To find where the shear modulus of Ga3AsP2 (Cc) comes to 33.5 GPa, within 0.4 GPa, we vary the share of Ga replaced by In and calculate each setting with PET-OMat-S in UPET 0.3.1. We can compute the crystal only at 33.3, 66.7, 83.3 and 100 %.

At 83.3 %, the calculation returns 31.2 GPa. We are below the target but cannot yet tell which way to move, so the next run uses 66.7 % and returns 33.7 GPa.

This result lies close enough to the target of 33.5 GPa, and the search ends after two runs. Exactly 33.5 GPa would come, by interpolation between the runs, at about 68.0 %.